# Finding the thickness of a hydrogen-capped film with (110) faces for a set minimum direct gap in SiGe (zinc blende)

Here, r2SCAN calculations in VASP locate the thickness of a hydrogen-capped film with (110) faces that gives SiGe (zinc blende) a minimum direct gap of 1.520 eV to within 0.030 eV. The geometries rest on a prior relaxation with PBE, a different method from the one used for the values. Only the settings 6, 7.9, 9.9 and 11.9 Å are available for this search.

Starting at 6 Å, the calculation gives 1.795 eV. The first result, from a setting at the end of the range, lies above the target. The remaining settings all lie on one side, and the search picks 7.9 Å from them. This run returns 1.509 eV. This meets the target of 1.520 eV within the tolerance, so no further run follows.